## A search for minimum direct gap among crystals that contain gallium

Which of 11 crystals that contain gallium has a minimum direct gap of 3.8 eV, within 0.1 eV? The minimum direct gap is calculated with PBEsol in CP2K, one candidate at a time. Before these calculations, the crystal structures were relaxed with PBE. Each candidate's mean atomic mass is already available. Here they are.

| candidate | structure | mean atomic mass (u) |
|---|---|---|
| Y2AlGa2N5 | I4mm | 41.4 |
| AlGaO3 | R-3 | 28.9 |
| Sc2AlGa2N5 | I4mm | 32.6 |
| Ga2InN3 | Immm | 49.4 |
| GaAlN2 | Pca2_1 | 31.2 |
| ScAlGaN3 | I4mm | 30.6 |
| ScGaSi2O7 | C2 | 25.7 |
| GaAlN2 | Cm | 31.2 |
| Ba4TaGaO8 | C2/m | 66.3 |
| Ga3Fe | P4_2/mnm | 66.3 |
| Ga2O3 | C2/m | 37.5 |

For crystals that contain gallium, earlier data suggest the mean atomic mass and the minimum direct gap mostly move in opposite directions: a higher mean atomic mass usually means a smaller minimum direct gap. This steers the search.

For the first candidate, Sc2AlGa2N5, the calculated minimum direct gap is 0.3 eV. That is too low, so a crystal with a lower mean atomic mass is next: ScGaSi2O7, whose mean atomic mass is 25.7 u. It gives 3.8 eV. This crystal fits the target, and the search ends here.